Target: band gap of 4.80 eV, tolerance 0.20 eV, among 15 crystals that contain aluminium. Band gap is computed per candidate, using mBJ in VASP 6.6.1. The crystal structures used here had been relaxed with PBEsol. The table lists the known mean atomic mass of each candidate.

```
candidate           mean atomic mass (u)
AlP (wurtzite)                        29
AlGa2P3 (Imm2)                        43
AlSb (zinc blende)                    74
Al3InAs3P (Pm)                        56
AlN (zinc blende)                     20
LuMgAlO4 (I4mm)                       41
ScAlGaN3 (I4mm)                       31
Al4SbAsP2 (Pm)                        46
ScAlSi2O7 (C2)                        22
Al8Sb4As3P (R3m)                      60
ScAl3O6 (R3)                          22
Zn2AlIn3O8 (R-3m)                     45
Al2SiO5 (C2/c)                        20
AlGaBN3 (P3m1)                        25
La3Al3N2O6 (Cm)                       44
```

Earlier results on crystals that contain aluminium show a trend: where mean atomic mass is higher, band gap is mostly smaller. Candidates are chosen with this in mind.

Starting point Al3InAs3P, result 1.73 eV.

Result too low. Next candidate ScAlGaN3, mean atomic mass 31 u, lower than before. Result 1.79 eV.

The result is below target, so AlN, with a lower mean atomic mass of 20 u, is next. It gives 4.81 eV.

Match found after three runs: this is the crystal that was sought.